The task is to determine the thickness of a film with (100) faces that brings the electron affinity of Cd4HgTe5 (I-4) to 3.81 eV within 0.04 eV. All runs use RPBE in GPAW. The geometries used here come from an earlier relaxation with PBEsol. Runs are available only at the following settings: 5.1, 10.3, 15.4 and 20.5 Å.

At 5.1 Å, the first result is 3.25 eV.

Result of the first run, made at an extreme setting: too low. This leaves settings on one side only. 10.3 Å is run next and gives 3.82 eV.

This satisfies the tolerance, so no further runs are needed. Total: two runs.